Take 11 crystals of space group Pc. We look for a formation energy of -0.973 eV/atom, with a tolerance of 0.080 eV/atom. We calculate one crystal after another with r2SCAN in GPAW 26.7.0.

The mean atomic mass is available for all candidates. Here are the values:

| candidate | mean atomic mass (u) |
|---|---|
| SnSeS | 76.6 |
| ScIn3O6 | 48.5 |
| Cd2GeSnAsP3 | 73.0 |
| HfTa2NbV2C4 | 78.3 |
| ZrWS4 | 67.2 |
| Mg2SiGeN4 | 25.7 |
| ZnCd3Se4 | 89.8 |
| Na2MgSiO4 | 20.3 |
| Li2MgSnS4 | 35.6 |
| TaNbAsP | 94.9 |
| Zn2GeSnN4 | 47.3 |

Earlier results for crystals of space group Pc show a trend. Those with a higher mean atomic mass mostly have a higher formation energy. We use this to guide the choice.

We start with SnSeS. The result is -0.414 eV/atom.

Above target. We go to ZrWS4, with its lower mean atomic mass of 67.2 u, and get -1.009 eV/atom.

This is close enough to -0.973 eV/atom. So this crystal is the one we wanted.